The question here is at which pressure the lattice parameter a of ZnSe (wurtzite) reaches 3.9396 Å, within 0.0020 Å. I answered it with PBEsol calculations in VASP 6.6.1. Results can be computed for 0, 0.5, 1 and 2 GPa, but not for any other setting.

The first run, at 0 GPa, gives 3.9795 Å. So far the result is too high. Since pressure usually shortens the lattice parameters, the next setting should be 0.5 GPa. The run with 0.5 GPa gives 3.9696 Å. I drew a straight line through the last two results. It meets the target at about 2.02 GPa. The nearest setting is 2 GPa, which gives 3.9407 Å. This result is within the tolerance of the target. The search ends here.